This entry searches for the share of Li replaced by Ag at which Li3In2 (R-3m) has a formation energy of -0.387 eV/atom, within 0.020 eV/atom. All runs use r2SCAN in VASP. Runs are available only at 0, 33.3, 66.7 and 100 %.

At 33.3 %, the first run gives -0.298 eV/atom. The value is above the target. With one run the direction is not known, so the second run is at 66.7 %. Result: -0.153 eV/atom. The last two runs, joined by a straight line, point to about 13 %. The closest available setting is 0 %, which gives -0.393 eV/atom. This is within the tolerance. The search ends.